Using LDA in VASP 6.6.1, the transverse speed of sound is calculated for one candidate after another, in order to find which of 11 crystals that contain zinc reaches 2.6 km/s within 0.1 km/s. Earlier calculations give the following values of mean nearest-neighbour distance for the candidates.

```json
[
  {"candidate": "Zn3CdTe4", "structure": "P-43m", "mean nearest-neighbour distance (Å)": 2.630},
  {"candidate": "NbZn3", "structure": "Cu3Au type", "mean nearest-neighbour distance (Å)": 2.717},
  {"candidate": "ZnSiN2", "structure": "P3m1", "mean nearest-neighbour distance (Å)": 1.770},
  {"candidate": "Zn3BeSe4", "structure": "P-43m", "mean nearest-neighbour distance (Å)": 2.301},
  {"candidate": "ZnPt3", "structure": "Cu3Au type", "mean nearest-neighbour distance (Å)": 2.727},
  {"candidate": "VZn3", "structure": "Cu3Au type", "mean nearest-neighbour distance (Å)": 2.632},
  {"candidate": "ZnGa2Se2S2", "structure": "Cmm2", "mean nearest-neighbour distance (Å)": 2.323},
  {"candidate": "MgZnSi2O6", "structure": "R3", "mean nearest-neighbour distance (Å)": 1.805},
  {"candidate": "MgZnSn2O6", "structure": "R3", "mean nearest-neighbour distance (Å)": 2.020},
  {"candidate": "ZnSnN2", "structure": "P2_1/c", "mean nearest-neighbour distance (Å)": 2.011},
  {"candidate": "ZnHg2Te3", "structure": "Imm2", "mean nearest-neighbour distance (Å)": 2.667}
]
```

Among crystals that contain zinc, the transverse speed of sound has in earlier results mostly fallen as the mean nearest-neighbour distance rises, and the search is guided accordingly.

For Zn3CdTe4, the first candidate, the calculation gives 1.9 km/s. As the value falls short of the target, the next candidate should have a smaller mean nearest-neighbour distance. This is ZnGa2Se2S2, at 2.323 Å, which gives 2.6 km/s. This lies within the tolerance, and the crystal is accordingly the one sought.